I wanted to find the pressure at which SnO2 (rutile) has a band gap of 1.039 eV, give or take 0.020 eV, and used PBEsol in VASP to get there. Keep in mind that I can only compute at 0, 1.5, 3 and 6 GPa.

My first run was at 0 GPa, which gives 0.877 eV. A run at one limit of the range gave a value that is too low. The search can only move inward from there. Next comes 1.5 GPa, with a result of 0.957 eV. A straight line through the last two runs reaches the target at about 3.0 GPa. The nearest setting I can use is 3 GPa, which gives 1.035 eV. That is within the tolerance, so I stopped there.